Our question concerns YAl3N4 (Cmmm): what share of Al replaced by In brings its band gap to 1.782 eV, give or take 0.090 eV? To find out, we run PBE calculations in the unnamed code. The set of possible settings is fixed: runs can be made at 0, 33.3, 66.7 and 100 %, but not at any other value.

A first run at 100 % gives a value of 0.000 eV. Run one took an extreme setting and fell short. Settings on one side are all that is left. Trying 33.3 % gives 0.768 eV.

The result improved but did not reach the target, so we continue to 0 %, where the calculation gives 1.754 eV. This result is within the tolerance, which completes the search.